### A crystal with a wanted transverse speed of sound among crystals of space group Imm2 that contain phosphorus

Suppose a transverse speed of sound of 3.2 km/s is required, within 0.1 km/s. Which of 10 crystals of space group Imm2 that contain phosphorus provides it? We calculate candidates one at a time, using UPET with PET-MAD-S 1.6+D3(BJ).

The mean atomic mass of each candidate is already known and listed below.

\begin{tabular}{lr}
\hline
candidate & mean atomic mass (u) \\
\hline
Al5As3P2 & 42 \\
In3AsP2 & 80 \\
Al3SbAsP & 51 \\
In5As3P2 & 86 \\
AlGaIn6Sb6P2 & 99 \\
Ta2Nb4AsP5 & 80 \\
Al5SbAs3P & 51 \\
Ga3SbAsP & 73 \\
TaNbP2 & 84 \\
In3SbAsP & 95 \\
\hline
\end{tabular}

Here we rely on earlier results for crystals of space group Imm2 that contain phosphorus, in which a higher mean atomic mass mostly goes together with a lower transverse speed of sound.

1. We begin with AlGaIn6Sb6P2 and obtain 2.1 km/s.
2. To bring the value up, the next candidate has a lower mean atomic mass: Ga3SbAsP (73 u). It returns 2.8 km/s.
3. As the value falls short of the target, the next candidate should have a lower mean atomic mass. This is Al3SbAsP, at 51 u, which gives 3.2 km/s.

Since this crystal meets the target, the search is complete after three runs.